Search for a specific volume per atom among crystals of three elements

The aim was to find, among 14 crystals of three elements, a crystal whose volume per atom is 28.2 Å³ to within 0.7 Å³. Each candidate was calculated separately using PBE in the unnamed code. For guidance, the table gives the known mean atomic mass of every candidate.

```
candidate         structure  mean atomic mass (u)
PtTeSe3                P4mm                 111.9
Ga5As3N2               C2/m                  60.1
Ta2AlN2              P6/mmm                  83.4
Mg2Zn3Te5               R3m                  88.3
Zn2Cd3Se5             I-4m2                  86.3
Cs2RhC               P6/mmm                  95.2
Ga2PdTe3              P-6m2                 104.8
In2SiS               P4/mmm                  72.4
TaBiS3                 R-3c                  97.2
Al2GaSb3             P6/mmm                  81.5
Na3SF                P4/mbm                  24.0
ZnSn2N2                P4mm                  66.2
Al4CoRu3              Im-3m                  58.8
MgAuI3     cubic perovskite                 120.4
```

As a guide, earlier results for crystals of three elements suggest that a higher mean atomic mass usually goes with a larger volume per atom, and candidates are chosen on that basis.

Starting with MgAuI3, the result is 36.5 Å³.

That is too high, so the next candidate should have a lower mean atomic mass: Cs2RhC, at 95.2 u. It gave 31.2 Å³.

A linear estimate from the last two points places the target near a mean atomic mass of 80.9 u. The closest remaining candidate is Al2GaSb3, at 81.5 u, which yielded 28.3 Å³.

This crystal is accordingly the one that was being looked for, and no further candidates need to be examined.